We vary the biaxial strain in the (001) plane for Li4ZrTiSi2O10 (P4mm). The goal is a volume per atom of 10.710 Å³, within 0.020 Å³. The calculations use LAK in VASP 6.6.1. Only a fixed set of settings is available. These are -2.4, -1.2, 0, +1.2 and +2.4 %.

The first run is at -1.2 %. It gives 10.563 Å³. Our value is too low. It is known that stretching a crystal usually gives it more volume. This points to 0 % as the next setting. With 0 %, the value is 10.658 Å³.

A linear estimate from the last two runs points to about +0.7 %. We take the nearest setting, +1.2 %. The result is 10.748 Å³. The search ends without a match. The results for 0 % and +1.2 % lie on either side of 10.710 Å³. Both miss the tolerance. We report +1.2 %, with 10.748 Å³, as the closest. Between the two results, a straight line reaches 10.710 Å³ at about +0.7 %.